Which of the 11 crystals that contain barium has a Fermi velocity of 5.9 ×10⁵ m/s, within 0.1 ×10⁵ m/s? We calculate the Fermi velocity of one candidate after another with PBE in SIESTA 5.4.2. Each candidate has already had its volume per atom calculated, and these earlier results are summarised below.

<table>
<tr><th>candidate</th><th>structure</th><th>volume per atom (Å³)</th></tr>
<tr><td>BaGaCu2</td><td>R-3m</td><td>23.27</td></tr>
<tr><td>BaInAg2</td><td>R-3m</td><td>29.49</td></tr>
<tr><td>BaPtSn</td><td>P-6m2</td><td>30.37</td></tr>
<tr><td>Ba2N</td><td>R-3m</td><td>33.84</td></tr>
<tr><td>BaGaAg2</td><td>R-3m</td><td>27.37</td></tr>
<tr><td>BaGa2</td><td>P6/mmm</td><td>29.58</td></tr>
<tr><td>BaPtPb</td><td>P-6m2</td><td>31.25</td></tr>
<tr><td>BaN2</td><td>I4/mmm</td><td>18.78</td></tr>
<tr><td>BaAu2</td><td>P6/mmm</td><td>29.32</td></tr>
<tr><td>BaHgBi</td><td>P-6m2</td><td>36.44</td></tr>
<tr><td>BaInPt</td><td>P-6m2</td><td>30.39</td></tr>
</table>

Earlier results for crystals that contain barium show that those with a larger volume per atom mostly have a lower Fermi velocity, and we use this to guide the choice of the next candidate.

The first candidate is Ba2N, whose Fermi velocity comes out at 3.0 ×10⁵ m/s. Since the result is below the target, we turn to a crystal with a smaller volume per atom, namely BaGaCu2 (23.27 Å³). It gives 5.9 ×10⁵ m/s. We have therefore found the crystal in question and can stop here.